Which of 8 crystals that contain oxygen has a longitudinal speed of sound of 5.6 km/s, to within 0.1 km/s, is determined by calculating one candidate after another with r2SCAN in VASP.

Earlier calculations provide the volume per atom of every candidate, as summarised in the table below.

```
candidate         structure  volume per atom (Å³)
BeO                P4_2/mnm                   7.1
NiO                    R-3m                   9.0
BeWO4                 F-43m                  20.0
Ba2TiPbO6              P4mm                  14.6
ZrHfO4               I4_1/a                  11.1
AlAsO4                  I-4                  16.4
BaWO3      cubic perovskite                  13.3
TiO2                   Pbcn                  10.3
```

In earlier results for crystals that contain oxygen, the volume per atom and the longitudinal speed of sound mostly change in opposite directions. This relation, limited to crystals that contain oxygen, served as a guide in the search.

For ZrHfO4, the first candidate, the longitudinal speed of sound is calculated to be 5.9 km/s. A crystal with a larger volume per atom is required because the result lies above the target. BaWO3, with a volume per atom of 13.3 Å³, is calculated next and gives 6.1 km/s. The result for BaWO3 departs from the target despite the rule of thumb. Since the volume per atom is evidently not all that matters, the search is continued with the remaining candidates. With the result above the target, Ba2TiPbO6 is selected next for its larger volume per atom of 14.6 Å³. This yields 5.7 km/s. As this value lies within the tolerance of the target, the search among the crystals was concluded with this candidate.